## TiN (rock salt): reaching a set transverse speed of sound by adjusting share of Ti replaced by V

The aim of this search is the share of Ti replaced by V that brings the transverse speed of sound of TiN (rock salt) to 5.286 km/s within 0.040 km/s. All runs use PBEsol in GPAW. Runs are possible only at 0, 25, 50 and 100 %, so the answer has to come from these settings.

My first calculation was at 25 %. The result is 5.974 km/s. This is too high. One run does not tell me which direction to go, so I made a second run at 100 %, which gives 5.305 km/s. With that, the target of 5.286 km/s is met within the tolerance, after two runs in total.